Using VASP with r2SCAN, we search for the biaxial strain in the (0001) plane at which La2Cu2SnPb (P-6m2) has a density of states near the Fermi level of 0.217 states/eV per atom, to within 0.005 states/eV per atom. Runs can be done at -1.6, -0.8, 0, +0.8 and +1.6 %, but not at any setting in between or beyond.

We start at +0.8 % and get 0.226 states/eV per atom.

That is too high, and one run does not show which way to go, so a second run is made at -0.8 %. It gives 0.315 states/eV per atom.

The direction was wrong. Going to the other side, at +1.6 %, gives 0.214 states/eV per atom.

This lies within the tolerance, and we stop here after three runs.

Interpolation between the runs places exactly 0.217 states/eV per atom at about +1.400 %.

The table below lists every run described above, in the order in which they were made.

| strain (%) | DOS within 0.2 eV of the Fermi level (states/eV per atom) |
|---|---|
| 0.8 | 0.226 |
| -0.8 | 0.315 |
| 1.6 | 0.214 |